# Finding the biaxial strain in the (001) plane that gives Zn10TeSe8S (Cm) a target minimum direct gap

This search looks for the biaxial strain in the (001) plane that brings the minimum direct gap of Zn10TeSe8S (Cm) to 0.901 eV within 0.003 eV, using GPAW with PBEsol. The set of settings that can be run is fixed to -3, -2, -1 and 0 %.

At 0 %, the first calculation comes out at 0.908 eV. With the first run at the end of the range already too high, every remaining candidate lies on one side. The workflow picks -2 % and obtains 0.867 eV. With the target bracketed by -2 % and 0 %, we pick -1 % from the range between them and obtain 0.895 eV. No available setting meets the target. Neighbouring settings -1 % and 0 % bracket 0.901 eV, yet both results fall outside the tolerance. Of the two, -1 % comes closest at 0.895 eV, and linear interpolation puts the target near -0.5 %.